Which pressure gives AlB3N4 (P-6m2) a band gap of 2.883 eV, within 0.010 eV? This is determined with r2SCAN+D4 in VASP. The settings open to calculation are 0, 0.5, 1 and 1.5 GPa, and no others.

First run at 1.5 GPa: 2.816 eV.

The result of the first run, made at an end of the range, is too low. Only settings on one side are left, and 1 GPa comes next, giving 2.878 eV. This meets the target within the tolerance. The search ends after two runs.